This section finds, by PBE calculations in GPAW 26.7.0, the pressure at which the lattice parameter a of GeSnO3 (Amm2) comes within 0.01 Å of 3.93 Å. Calculations are available only at 0, 2.5, 5 and 7.5 GPa.

At 0 GPa, the calculation yields 4.00 Å.

It is known that pressure usually shortens the lattice parameters. As the value so far is too high, the search continued with 5 GPa. The result was 3.96 Å.

By a linear estimate from the two latest runs, the target lies at about 8.7 GPa. The run is made at 7.5 GPa, the nearest possible setting, and gives 3.93 Å.

The deviation from the target 3.93 Å is within the tolerance, so the search stops here.